## Searching crystals that contain titanium for a chosen Young's modulus

The search ran over 12 crystals that contain titanium, looking for a Young's modulus of 114.0 GPa within 10.0 GPa. Candidates were calculated one after another with PET-OMat-S in UPET 0.3.1. The table below gave the formation energy for every candidate, taken from earlier calculations.

\begin{tabular}{lr}
\hline
candidate & formation energy (eV/atom) \\
\hline
HfTi6N7 (I4/mmm) & -1.77 \\
TiTa3Ru4 (Cmmm) & -0.43 \\
HfTiAg (I4mm) & -0.08 \\
Ti2Pt2SeS7 (Cm) & -0.78 \\
TiTaCrN3 (P-3m1) & -1.06 \\
Ti3InN4 (Pm-3m) & -1.04 \\
TiTa2VGe4 (P2/m) & -0.06 \\
TiNb5C5 (Cm) & -0.65 \\
Ti4NbN5 (Immm) & -1.61 \\
TiNb2MoN4 (P2/m) & -0.96 \\
TiAl2W3C2 (P3m1) & -0.26 \\
TiTaSi2 (Pmc2\_1) & -0.62 \\
\hline
\end{tabular}

The choice was guided by earlier results for crystals that contain titanium, where those with a higher formation energy mostly had a lower Young's modulus. The search began with TiTaSi2, at 248.2 GPa. The value was too high. Next came TiTa2VGe4, a crystal with a higher formation energy (-0.06 eV/atom), and it gave 111.8 GPa. That matched the target of 114.0 GPa, and the search ended after two runs.